### Screening crystals of three elements for a target shear modulus

We look for a crystal among 17 crystals of three elements whose shear modulus is 57.9 GPa, to within 4.0 GPa. Each candidate is calculated in turn, using SevenNet-0 in SevenNet 0.13.0. Earlier calculations give the mean nearest-neighbour distance for every candidate. The following table lists them.

| candidate | structure | mean nearest-neighbour distance (Å) |
|---|---|---|
| Hf5TaN6 | Amm2 | 2.252 |
| MoTeO6 | P4/mmm | 1.912 |
| Ca4Li7Al | P2/m | 3.077 |
| Mg3Ni4Si3 | Pm | 2.388 |
| YBiO3 | P-3m1 | 2.346 |
| Hf2Co12P7 | P-6 | 2.233 |
| GeTeO4 | Cmmm | 1.995 |
| VAl2Mo5 | P-4m2 | 2.539 |
| FeCoNi | P3m1 | 2.447 |
| YRuBi | half-Heusler | 2.872 |
| SnSiO4 | I4_1/amd | 1.725 |
| LiMgBi | half-Heusler | 2.862 |
| Li2SnTe3 | Cc | 2.738 |
| AlInO3 | R3m | 1.960 |
| WMoN2 | Cc | 2.144 |
| Pb2SeS | P-3m1 | 3.050 |
| VMnNi6 | Pmm2 | 2.489 |

For crystals of three elements, earlier results link the mean nearest-neighbour distance and the shear modulus. Where the mean nearest-neighbour distance is larger, the shear modulus is mostly lower. This guides the selection. Candidate one is GeTeO4. Its calculated shear modulus is 62.9 GPa. The result exceeds the target. So we choose WMoN2, whose mean nearest-neighbour distance is larger at 2.144 Å. Its result is 140.4 GPa. Against the trend, WMoN2 gives a result further from the target. The search goes on, with mean nearest-neighbour distance as a guide but not a rule. Since the result is too high, we moved to a larger mean nearest-neighbour distance and calculated Pb2SeS (3.050 Å), obtaining 20.8 GPa. From a linear estimate through the last two points, the target lies at a mean nearest-neighbour distance of about 2.769 Å. Li2SnTe3, at 2.738 Å, comes closest and returns 6.5 GPa. The result for Li2SnTe3 runs against the rule. Clearly mean nearest-neighbour distance is not the only factor. Since the value is too low, we try Hf2Co12P7. Its mean nearest-neighbour distance of 2.233 Å is smaller. The result is 58.4 GPa. The tolerance is met by this crystal. The search took five runs in total.